We sought the pressure at which the density of Ni3S4 (Fd-3m) reaches 4.921 g/cm³, within 0.020 g/cm³, using MACE-MPA-0 calculations in MACE. Within this study, runs can be made at 0, 4, 8 and 12 GPa and at no other setting.

Our initial setting of 0 GPa gives 4.758 g/cm³. At this stage the result was too low. It is known that pressure raises the density, so 8 GPa was chosen next, giving 5.043 g/cm³. At 4 GPa, the setting closest to the linear estimate of 4.6 GPa, the result is 4.911 g/cm³. Since this result is within the tolerance, no further runs were needed. In total, the search took three runs.

Below, each run discussed in this section is listed in the sequence in which it was made.

<table>
<tr><th>pressure (GPa)</th><th>density (g/cm³)</th></tr>
<tr><td>0</td><td>4.758</td></tr>
<tr><td>8</td><td>5.043</td></tr>
<tr><td>4</td><td>4.911</td></tr>
</table>